**Searching crystals of space group Pmmm for a wanted shear modulus**

We look for a shear modulus of 100.6 GPa, within 6.0 GPa, among 12 crystals of space group Pmmm, calculating one candidate at a time with PBEsol in VASP. The table below lists the volume per atom of every candidate, taken from earlier calculations.

| candidate | volume per atom (Å³) |
|---|---|
| CsPbIBrCl | 41.451 |
| ZrHfTi2N4 | 10.579 |
| Mg3PtTe2Se2 | 22.340 |
| TiSi3O8 | 8.530 |
| Sn4TeSe2S | 26.732 |
| BaSrZrTiO6 | 13.313 |
| AlCuIr | 16.062 |
| Pb4TeSe2S | 28.956 |
| Ge4TeSe2S | 21.963 |
| CoNiRu2 | 11.841 |
| HfGeSn2O8 | 11.627 |
| ZnAgPt2 | 14.913 |

Earlier results show a rule for crystals of space group Pmmm: if the volume per atom is larger, the shear modulus is mostly lower. The choice follows this rule.

1. We start with CoNiRu2. Its shear modulus comes out as 151.5 GPa.
2. This lies above the target. A crystal with a larger volume per atom comes next, namely Ge4TeSe2S (21.963 Å³), and the result is 46.9 GPa.
3. The last two results give a linear estimate of about 16.767 Å³ for the volume per atom. Of the remaining crystals, AlCuIr, at 16.062 Å³, is nearest, and it gives 61.7 GPa.
4. Since the value is too low, the next candidate has a smaller volume per atom: BaSrZrTiO6 with 13.313 Å³, giving 101.3 GPa.

That matches 100.6 GPa closely enough, and we have found our crystal.